Among 12 crystals that contain indium, one with an effective electron mass of 0.20 mₑ, within 0.02 mₑ, was sought. Candidates were calculated one after another with LDA in VASP.

The table below records the band gap of each candidate, taken from earlier calculations.

```
candidate            band gap (eV)
ScInCu2O4 (P-3m1)             0.90
In6AsP5 (P-4m2)               0.40
AlInCu2O4 (C2/m)              1.08
Ba2InSbSe5 (Cmc2_1)           0.65
AlIn3P4 (Cm)                  1.16
Al2GaInN4 (P-42m)             2.08
GaInBN3 (P3m1)                0.92
Rb2In2Br3F3 (R3m)             2.24
Y2Sc4InN7 (Cm)                0.40
YInAg2S4 (I-4)                1.31
GaIn2AsP2 (P3m1)              0.38
Al2In2SbAs3 (Pmm2)            0.44
```

Earlier data on crystals that contain indium linked a larger band gap with a larger effective electron mass in most cases. This relation, limited to crystals that contain indium, directed the search. The first calculation, for In6AsP5, returned 0.03 mₑ. Below target, so the search moved to a larger band gap: GaInBN3 (0.92 eV) gave 0.21 mₑ. This crystal met the target, so the search stopped here.